A target change in volume per atom among point defects in crystals that contain nitrogen

One at a time, 11 point defects in crystals that contain nitrogen are calculated with r2SCAN in GPAW until one gives a change in volume per atom of 3.80 % within 0.30 %.

As a starting point, the table below gives the distance to the site's neighbours of each candidate from earlier calculations.

```
candidate,crystal structure,defect,mean distance to neighbours (Å)
GaAlN2,P3m1,"25% O, +0.5% biaxial strain in the (0001) plane",2.0316
ZrN,rock salt,25% Nb,2.2691
NbN,WC type,25% Mo,2.2103
SiGeN2O,P2_1,25% As,2.3369
InN,zinc blende,25% S,2.5581
Cu3N,ReO3 type,"O-doped, cell of 32 atoms",1.9399
ZrHfN2,Pmma,25% Pb,2.5080
Ge2SiN4,P2_1/m,6.25% O,1.9042
Zr5HfN6,P-6m2,16.7% C,2.2862
Ti4AlN3,P6_3/mmc,16.7% S,2.4639
WMoN2,P3m1,12.5% S,2.4962
```

For point defects in crystals that contain nitrogen, earlier results show that a larger distance to the site's neighbours mostly goes with a larger change in volume per atom. This trend guides the choice of the next candidate.

The first candidate, O-doped Cu3N, gives a change in volume per atom of 0.48 %. Since the value is too low, GaAlN2 with 25% O is tried next, having a larger distance to the site's neighbours of 2.0316 Å. It yields 3.61 %. This identifies the crystal sought, which concludes the search.